Target: a uniaxial stress of -1.865 GPa for Zn3P2 (P4_2/nmc), with a tolerance of 0.200 GPa. We vary the strain along [001] under uniaxial stress and calculate each case with r2SCAN in VASP. The settings we can actually compute are -2.4, -1.2, +1.2 and +2.4 %, and no others.

The first calculation is at +1.2 %, and it gives 0.976 GPa. We are too high at the moment. We know that more stretching needs more tensile stress. That points to -2.4 %, which gives -1.866 GPa. That is within the tolerance, so the search stops here.